For InSbTe3 (single layer), what share of Te replaced by Se gives a formation energy of -0.262 eV/atom within 0.010 eV/atom? Calculations with PBE, done in GPAW 26.7.0, will tell us. Only a fixed set of settings is available for the runs, namely 0, 33.3, 50, 83.3 and 100 %.

Our first calculation is at 100 %. The result is -0.385 eV/atom.
We started at the edge of the range of settings. That result was too low, which left only the settings on one side as candidates. Of these, 83.3 % came next, with a result of -0.328 eV/atom.
A straight line through the last two runs reaches the target at about 64 %. The nearest available setting is 50 %, which gives -0.266 eV/atom.
This result meets the target within the tolerance, so we stopped the search at this point.